The task is to find which of 8 crystals of space group Pmm2 that contain nitrogen has a lattice parameter a of 2.788 Å, within 0.005 Å. We calculate the lattice parameter a one candidate at a time with r2SCAN+D3(BJ) in VASP 6.6.1.

Below, the table shows the mean atomic mass already available for all candidates.

<table>
<tr><th>candidate</th><th>mean atomic mass (u)</th></tr>
<tr><td>AlB3PN3</td><td>16.6</td></tr>
<tr><td>AlB7N8</td><td>13.4</td></tr>
<tr><td>GaB3PN3</td><td>21.9</td></tr>
<tr><td>AlGaPN</td><td>35.4</td></tr>
<tr><td>Al4B4SbN7</td><td>23.2</td></tr>
<tr><td>InBN2</td><td>38.4</td></tr>
<tr><td>AlB3AsN3</td><td>22.0</td></tr>
<tr><td>AlB3SbN3</td><td>27.9</td></tr>
</table>

Among crystals of space group Pmm2 that contain nitrogen, those with a higher mean atomic mass mostly have a larger lattice parameter a, according to earlier results. We use this to choose the next candidate.

We start with AlGaPN, which gives 3.474 Å.

The result exceeds the target. We move to a lower mean atomic mass and take AlB7N8 (13.4 u), which yields 2.558 Å.

A linear estimate places the target at about 18.9 u in mean atomic mass, so we run AlB3PN3, whose mean atomic mass of 16.6 u is nearest. The result is 2.790 Å.

This crystal satisfies the target of 2.788 Å within the tolerance, and the search closes after three runs.